The goal is a Debye temperature of 255.92 K, within 20.00 K. We test 11 crystals that contain gallium one by one, using PBE in SIESTA. For each candidate, the volume per atom is known from earlier calculations. The values are as follows.

| candidate | structure | volume per atom (Å³) |
|---|---|---|
| Sc3GaC | Pm-3m | 18.04 |
| YGaO3 | P3m1 | 13.15 |
| ScGaO3 | R32 | 11.12 |
| Cs2GaTlF6 | Fm-3m | 20.25 |
| GaBi | zinc blende | 34.21 |
| Na6ZnGa2 | R-3m | 27.04 |
| Mg3GaAs | Pm-3m | 25.74 |
| Ga2HgSe4 | I-4 | 27.43 |
| Mg3GaP | Pm-3m | 23.59 |
| GaN | rock salt | 9.88 |
| Mg3GaN | Pm-3m | 16.24 |

In earlier results for crystals that contain gallium, a lower Debye temperature mostly comes with a larger volume per atom. Candidates are chosen with this in mind. A first calculation, for GaBi, gives 174.54 K. Since this is too low, a crystal with a smaller volume per atom is taken next: Ga2HgSe4, with a volume per atom of 27.43 Å³, which gives 189.78 K. Since the value is too low, we try Mg3GaAs. Its volume per atom of 25.74 Å³ is smaller. The result is 244.36 K. The tolerance is met. The search is complete after three runs.